# Which biaxial strain in the (111) plane gives WO3 (ReO3 type) the in-plane stress we want

Goal: find the biaxial strain in the (111) plane at which the in-plane stress of WO3 (ReO3 type) is −2.703 GPa, give or take 0.500 GPa. The calculations are done with PBE in CP2K 2026.2. The available settings are -1.6, -0.8, +0.8 and +1.6 %, and no others can be run.

We start at +1.6 % and get 4.804 GPa.
Running +0.8 % next gives 2.426 GPa. The choice of side comes from the fact that more stretching needs more tensile stress, and the value before it was too high.
A linear estimate based on the last two runs lands at about −0.93 %. The run at the nearest setting, −0.8 %, gives −2.474 GPa.
That lands within the tolerance, so we are done after three runs.

For reference, this is the full list of runs, oldest first:

```
strain (%)  in-plane stress (GPa)
1.6                         4.804
0.8                         2.426
−0.8                       −2.474
```